Which of 11 crystals of three elements has a volume per atom of 31.544 Å³, within 0.900 Å³, is determined by calculating the volume per atom of one candidate at a time with PBE+D3(BJ) in VASP.

The following table lists the mean atomic mass, already known, for each candidate.

| candidate | structure | mean atomic mass (u) |
|---|---|---|
| VTeSe | R3m | 85.84 |
| Cd2AsI | R3m | 106.66 |
| TlHg3O2 | Pmma | 139.69 |
| Sn2CO2 | I-4m2 | 56.29 |
| YNbSe4 | P2/m | 82.95 |
| Sb2Te2Se | Pm | 115.54 |
| HfTiTe10 | Amm2 | 125.20 |
| Mg2H2O3 | P-3m1 | 14.09 |
| W5Se4S6 | Cm | 95.16 |
| TiReSe4 | P-6m2 | 91.66 |
| BeSiN2 | P-6m2 | 16.28 |

Within crystals of three elements, earlier results associate a higher mean atomic mass mostly with a larger volume per atom, which guides the choice. The search begins with W5Se4S6, which gives 18.382 Å³. This is below the target, so a crystal with a higher mean atomic mass is taken next: HfTiTe10, with a mean atomic mass of 125.20 u. It gives 31.095 Å³. The result agrees with the target of 31.544 Å³ within the tolerance, and this crystal is therefore the one that was sought.